Selection among point defects in crystals that contain arsenic by change in volume per atom

Among 11 point defects in crystals that contain arsenic, a crystal is sought whose change in volume per atom is 0.448 % ± 0.100 %. Candidates are calculated one by one with PBE in VASP 6.6.1. Earlier calculations give the following values of distance to the site's neighbours for the candidates.

| candidate | crystal structure | defect | mean distance to neighbours (Å) |
|---|---|---|---|
| Al5InAs6 | P-3m1 | 20% Pb | 3.1802 |
| Ta3Nb3As2P4 | Cm | 11.1% Hf | 2.6054 |
| GaMo6As | Pm-3 | Sn-doped, cell of 32 atoms | 2.8383 |
| Ga3InAs4 | R3m | Si-doped, cell of 32 atoms | 2.4665 |
| In5Sb4As | R3m | 8.33% Te | 2.9807 |
| Al8Sb3As3P2 | P3m1 | 11.1% Ge | 2.4612 |
| VInCd2As4 | I-4 | Tl-doped, cell of 32 atoms | 2.7697 |
| Ga4InAs3P2 | R3m | 8.33% Bi | 2.7110 |
| GaIn2SbAs2 | P3m1 | Mg-doped, cell of 24 atoms | 2.6558 |
| AlIn3Sb3As | Pmmm | 5.56% Cd | 3.0830 |
| Sr3AlAs3 | Cmce | Si-doped, cell of 28 atoms | 2.4578 |

For point defects in crystals that contain arsenic, earlier results indicate that the change in volume per atom is mostly larger where the distance to the site's neighbours is larger. The search uses this as a guide.

1. Run 1: Ga4InAs3P2 with 8.33% Bi, 1.868 %.
2. The result exceeds the target. The next candidate has a smaller distance to the site's neighbours: Ta3Nb3As2P4 with 11.1% Hf (2.6054 Å), giving 0.683 %.
3. Since the value lies above the target, Si-doped Ga3InAs4 is chosen for its smaller distance to the site's neighbours of 2.4665 Å. It yields 0.418 %.

This crystal is the one sought, and the search ends after three runs.